The objective was a minimum direct gap of 3.449 eV (tolerance 0.020 eV) for Li2TaSbO6 (R3), adjusted through the biaxial strain in the (11-20) plane. Runs were done in SIESTA 5.4.2 with RPBE. The structures were not relaxed in these runs. They had been relaxed earlier with PBEsol. The available runs covered -1.2, 0, +1.2 and +2.4 %, and nothing in between or beyond.

The first run, at -1.2 %, gave 3.509 eV. The search started from an end setting, where the value was found to be too high. This left settings on one side only. 0 % followed and yielded 3.494 eV. The change was in the right direction but too small. A run further on, at +2.4 %, gave 3.240 eV. With the target between the values at 0 % and +2.4 %, +1.2 % was chosen next, giving 3.387 eV. No setting met the tolerance. The target of 3.449 eV lay between the results for the neighbouring settings 0 % and +1.2 %, but neither result was close enough. The closest was 0 %, with 3.494 eV. Linear interpolation between the two put the target at about +0.5 %.